Target: a mean nearest-neighbour distance of 1.8991 Å, within 0.0100 Å, among 14 crystals of space group P3m1 that contain carbon. Each candidate is calculated in turn with PBEsol in VASP. Listed below is the mean atomic mass of each candidate, known beforehand.

<table>
<tr><th>candidate</th><th>mean atomic mass (u)</th></tr>
<tr><td>ZrSi3Ge3C</td><td>50.7</td></tr>
<tr><td>TaMo3CN3</td><td>65.4</td></tr>
<tr><td>Si3Sn4C9</td><td>41.7</td></tr>
<tr><td>Si4GeC5</td><td>24.5</td></tr>
<tr><td>Ti3Al2Mo3C4</td><td>44.5</td></tr>
<tr><td>HfSiGeC</td><td>72.8</td></tr>
<tr><td>Si3C13</td><td>15.0</td></tr>
<tr><td>Si6GeSn2C7</td><td>35.2</td></tr>
<tr><td>Ti2MnCN2</td><td>31.8</td></tr>
<tr><td>SrHfCO</td><td>73.5</td></tr>
<tr><td>TiHgCO</td><td>69.1</td></tr>
<tr><td>Nb2WCN2</td><td>68.3</td></tr>
<tr><td>TaW2CN2</td><td>98.1</td></tr>
<tr><td>NbW3CN3</td><td>87.3</td></tr>
</table>

The choice was guided by earlier results for crystals of space group P3m1 that contain carbon: where the mean atomic mass is higher, the mean nearest-neighbour distance is mostly larger as well.

For ZrSi3Ge3C, taken first, the mean nearest-neighbour distance is 2.2296 Å. The value lies above the target. A lower mean atomic mass is therefore sought, and Si3C13, at 15.0 u, gives 1.6274 Å. A straight line through the last two results puts the target at a mean atomic mass of about 31.1 u. Of those left, Ti2MnCN2 comes nearest (31.8 u) and gives 2.0396 Å. Linear estimate: a mean atomic mass of about 26.1 u. Nearest remaining candidate: Si4GeC5, at 24.5 u. Result: 1.8935 Å. This crystal is the one sought, and the search ends.